Finding a crystal with a given elastic constant C44 among crystals that contain nitrogen

Which of 9 crystals that contain nitrogen has an elastic constant C44 of 34 GPa, to within 5 GPa? Calculations with PET-OMat-S in UPET 0.3.1, one candidate at a time, answer this.

From previous calculations, the formation energy of each candidate is as follows.

| candidate | structure | formation energy (eV/atom) |
|---|---|---|
| Sc3AlN4 | R-3m | -1.743 |
| LaGa2N3 | P-3m1 | -0.265 |
| ZrHfCrN3 | I4mm | -1.342 |
| GaInN2 | P3m1 | -0.169 |
| HgSiPN | P3m1 | 0.128 |
| HfTi3Nb2N6 | P4/mmm | -1.488 |
| ScAl2Ga3N6 | P31m | -1.010 |
| ZrHfCN | P4/mmm | -1.430 |
| Ti2NbCN2 | P3m1 | -1.298 |

Among crystals that contain nitrogen, a higher formation energy has mostly gone with a lower elastic constant C44 in earlier results. We use this to choose the next candidate.

The search begins with Ti2NbCN2, giving 165 GPa. The result is too high. Choosing a higher formation energy, we take HgSiPN, whose formation energy is 0.128 eV/atom, and get 19 GPa. The linear estimate from the last two results is a formation energy of about -0.019 eV/atom. The closest remaining candidate is GaInN2, at -0.169 eV/atom, which gives 66 GPa. The search has ended without a match. Going by the results so far and the rule that guided the search, the crystal we are after should have a formation energy between -0.169 eV/atom and 0.128 eV/atom, but none of the untried candidates falls in that range. The nearest result was for HgSiPN, at 19 GPa.